Our task is to find, among 13 crystals of space group Pmm2, a crystal whose Young's modulus is 435.55 GPa, within 20.00 GPa. Each candidate is calculated in turn with PET-OMat-S, using UPET 0.3.1. Earlier calculations have already provided the volume per atom for all candidates. They are collected in the following table.

| candidate | volume per atom (Å³) |
|---|---|
| MnFePdPt | 14.4 |
| TiTa2NbN4 | 10.7 |
| FeCuAuPt | 14.5 |
| YScIn2N4 | 13.1 |
| CaTi2PbO6 | 13.6 |
| GaCu6Sb | 13.7 |
| Nb7MoN8 | 10.8 |
| Sc2HfNbAg4 | 19.3 |
| NiPd2Rh | 14.0 |
| CaMgAsCl | 24.9 |
| Cu3BiP | 18.5 |
| Mg3HgTe3S | 32.2 |
| MnFeNi3Pd3 | 13.1 |

Earlier results for crystals of space group Pmm2 show that those with a larger volume per atom mostly have a lower Young's modulus. We use this to guide the choice. Starting with CaTi2PbO6, we obtain 93.38 GPa. Too low, then, and so the next candidate should have a smaller volume per atom. We take TiTa2NbN4 (10.7 Å³) and find 516.82 GPa. By a straight-line estimate, we want a volume per atom of about 11.3 Å³. The remaining candidate closest to this is Nb7MoN8, at 10.8 Å³, and it gives 448.79 GPa. This value is within the tolerance, so this crystal is the one we wanted.